The task is to find which of 10 crystals of space group P4/mmm that contain oxygen has an elastic constant C33 of 329.27 GPa, within 10.00 GPa. The elastic constant C33 is calculated one candidate at a time with LDA in SIESTA. The table below lists the formation energy for each candidate, as known from earlier calculations.

\begin{tabular}{lr}
\hline
candidate & formation energy (eV/atom) \\
\hline
InAgO & -0.39 \\
Ba2ZrSnO6 & -3.24 \\
InHgO & -0.35 \\
InSb2BrO4 & -1.63 \\
Ba2TaPO6 & -2.98 \\
ReMoO6 & -2.18 \\
Sr2TiIrO6 & -2.94 \\
SrAgO2 & -1.87 \\
ScTaPb2O6 & -2.78 \\
BaSrNb2O6 & -3.46 \\
\hline
\end{tabular}

For crystals of space group P4/mmm that contain oxygen, earlier results suggest a trend: the formation energy and the elastic constant C33 tend to move in opposite directions, so those with a higher formation energy mostly have a lower elastic constant C33. This guides which one to pick. I started with InHgO, which gives 99.91 GPa. Since the value falls short, the next candidate is SrAgO2, whose formation energy of −1.87 eV/atom is lower. The result is 154.83 GPa. This is less than the target, which points toward a lower formation energy. Ba2TaPO6, with −2.98 eV/atom, gives 190.20 GPa. Too low, so the next choice is a crystal whose formation energy is lower. That is BaSrNb2O6, at −3.46 eV/atom, and it comes out at 416.22 GPa. From a linear estimate based on the last two results, a formation energy of about −3.28 eV/atom is needed. Among the remaining crystals Ba2ZrSnO6, at −3.24 eV/atom, is nearest to that. It gives 332.98 GPa. This is close enough to the target of 329.27 GPa, so the search ends here, after five runs.